We searched 12 crystals with the Heusler structure for an elastic constant C44 of 126.9 GPa within 4.0 GPa, running PET-OMat-S in UPET on one candidate at a time. From earlier calculations, the candidates had the following values of mean nearest-neighbour distance:

| candidate | mean nearest-neighbour distance (Å) |
|---|---|
| CuAgAu2 | 2.7793 |
| MgZn2Hg | 2.8835 |
| Ni2CuMo | 2.5166 |
| CrGaCo2 | 2.4774 |
| Al2NiRu | 2.5505 |
| FeCo2Ge | 2.4836 |
| Li2InCu | 2.7252 |
| AlNi2Ge | 2.5147 |
| InNi2Sn | 2.7364 |
| LiGa2Ru | 2.6279 |
| MnCo2Si | 2.4382 |
| Ti2PtMo | 2.7231 |

Earlier results for crystals with the Heusler structure showed that those with a larger mean nearest-neighbour distance mostly had a lower elastic constant C44, and this guided the choice. For the first candidate, Li2InCu, the elastic constant C44 came out as 36.6 GPa. The result was below the target, so MnCo2Si came next, at a smaller mean nearest-neighbour distance of 2.4382 Å. It gave 143.2 GPa. A linear estimate from the last two results gave a mean nearest-neighbour distance of about 2.4821 Å. The closest remaining candidate was FeCo2Ge (2.4836 Å), which gave 101.3 GPa. A straight line through the last two results put the target at a mean nearest-neighbour distance of about 2.4559 Å. Of those left, CrGaCo2 came nearest, at 2.4774 Å, and gave 127.6 GPa. This was the crystal the search had been looking for, found after four runs.